Selecting films that contain indium by electron affinity

Which of 9 films that contain indium has an electron affinity of 3.4 eV, within 0.1 eV? Candidates are calculated one after another with PBEsol in VASP.

Known values of the band gap from earlier calculations are collected for all candidates here.

```
candidate             crystal structure                     film  band gap (eV)
InCuSe2(110)                      I-42d                   10.2 Å            0.5
AlInCu2O4(11-20)                   R-3m                    6.1 Å            0.4
In2SbAs(010)                         Cm                   20.1 Å            0.3
Ga4InSb2As3(010)                     Cm                    8.4 Å            0.8
In20Sb2As3P15(11-20)                  –  10 Å, Sb at the surface            0.9
ScInTeS(11-20)                        –   7 Å, Te at the surface            0.8
CaAlInO4(11-20)                     R3m                    5.1 Å            1.7
AlIn4Sb3As2(010)                     Cm                    4.5 Å            1.3
InAs(11-20)                    wurtzite                    6.4 Å            1.0
```

Earlier results for films that contain indium show that those with a larger band gap mostly have a smaller electron affinity. This guides the choice among the candidates.

For InAs(11-20), the first candidate, the calculation gives 4.3 eV.

With the result too high, CaAlInO4(11-20) is chosen for its larger band gap of 1.7 eV. It returns 3.4 eV.

Here the crystal that was looked for is found, and no further candidates are needed.